### A survey of crystals that contain tin in pursuit of a target transverse speed of sound

Calculations with PBEsol in VASP are used to identify which of 12 crystals that contain tin reaches a transverse speed of sound of 1.40 km/s, within 0.20 km/s. The candidates are treated one at a time. Earlier calculations provide the mean nearest-neighbour distance of each candidate, as listed below.

| candidate | mean nearest-neighbour distance (Å) |
|---|---|
| Ni4CuAgSn2 (P4/mmm) | 2.57 |
| RbSnI3 (cubic perovskite) | 3.33 |
| SiGeSn2O8 (I-4m2) | 1.76 |
| Na2CdSnSe3S (Cm) | 2.56 |
| IrSn2 (fluorite) | 2.75 |
| WSn2 (P6_222) | 2.89 |
| NiPd2Sn (P4/mmm) | 2.75 |
| Ag2Sn (antifluorite) | 2.77 |
| SnSiO4 (Cmmm) | 1.84 |
| NiPdSn2 (P-3m1) | 2.61 |
| SnSiO4 (P-42_1m) | 1.84 |
| LuHgSn (half-Heusler) | 2.94 |

Earlier results for crystals that contain tin show that those with a larger mean nearest-neighbour distance mostly have a lower transverse speed of sound, and this guides the choice among the candidates.

1. Calculated first, NiPd2Sn has a transverse speed of sound of 2.57 km/s.
2. Too high, then. Moving to a larger mean nearest-neighbour distance leads to RbSnI3 (3.33 Å), for which the calculation returns 1.36 km/s.

This crystal fulfils the requirement, and no further candidates need to be examined.